The question addressed here is which biaxial strain in the (0001) plane yields a basal-plane product of resistivity and mean free path of 8.36 ×10⁻¹⁶ Ω m² for Ag (hcp), within 0.01 ×10⁻¹⁶ Ω m². It is answered by r2SCAN calculations in the unnamed code. The settings accessible to the calculations are restricted to -0.5, 0, +0.5 and +1 %.

At +1 %, a value of 8.40 ×10⁻¹⁶ Ω m² is obtained. A value that was too high was obtained at the extreme setting used first, so that only one side of the range was left to be searched. The calculation with +0.5 % gave 8.36 ×10⁻¹⁶ Ω m². The result therefore agrees with the target of 8.36 ×10⁻¹⁶ Ω m² within the tolerance, so no further runs were made. In total, two runs were required.